This section searches 10 films that contain lead for an electron affinity of 3.0 eV, with a tolerance of 0.1 eV. The electron affinity is calculated for each candidate in turn, with r2SCAN in VASP.

The table below lists the band gap of every candidate, taken from earlier calculations.

```
candidate         crystal structure    film  band gap (eV)
Pb2SeS(11-20)                  R-3m   4.3 Å           1.93
CdSnPbTe3(11-20)               P3m1   8.8 Å           0.78
SnPbTe2(110)                 P4/mmm  12.7 Å           0.84
HgPbS2(11-20)                   R3m   4.1 Å           2.18
CdPbAsP(010)                     Cc  12.9 Å           0.40
PbO2(110)                    rutile  14.1 Å           0.21
MgPb3S4(10-10)                 R-3m   3.5 Å           0.46
SnPb4Te2S3(010)                I4mm  12.5 Å           0.64
CdPb4Te4S(11-20)                R3m   6.6 Å           0.48
Pb4TeSe2S(001)                 C2/m  21.3 Å           0.93
```

Among films that contain lead, a larger band gap has mostly gone with a smaller electron affinity in earlier results, and the search uses this as a guide.

1. The calculation for SnPb4Te2S3(010), the first candidate, gives 3.3 eV.
2. That is too high, so a crystal with a larger band gap comes next: CdSnPbTe3(11-20), whose band gap is 0.78 eV. It gives 4.1 eV.
3. With CdSnPbTe3(11-20), the value moved the wrong way despite the rule of thumb, showing that the band gap alone does not decide the outcome. The search continues from here. To bring the value down, a crystal with a larger band gap is chosen: SnPbTe2(110), at 0.84 eV. It gives 3.5 eV.
4. Too high, so Pb4TeSe2S(001) is tried next, with a larger band gap of 0.93 eV. Its result is 4.3 eV.
5. The result for Pb4TeSe2S(001) moved away from the target, against the rule of thumb, so the band gap is not all that counts. The search continues. Since the value is too high, the search turns to a larger band gap, choosing Pb2SeS(11-20) (1.93 eV). It gives 3.0 eV.

The search ends with Pb2SeS(11-20), whose value of 3.0 eV is close enough to 3.0 eV, after five runs.